# Finding the strain along [001] under uniaxial stress that gives ZrHf3S8 (C2/m) a chosen density

At what strain along [001] under uniaxial stress does the density of ZrHf3S8 (C2/m) come to 5.63 g/cm³, give or take 0.01 g/cm³? This search answers the question with PBE+D3(BJ) calculations run in VASP. Runs are available at 0, +1, +2 and +3 % and at no other settings.

We begin at 0 % and obtain 5.66 g/cm³. The value obtained so far is too high. Since stretching a crystal usually lowers its density, the next run uses +2 %, which gives 5.59 g/cm³. A straight line through the last two runs reaches the target at about +0.9 %. The nearest available setting is +1 %, which gives 5.63 g/cm³. This is within the tolerance, so the search is complete.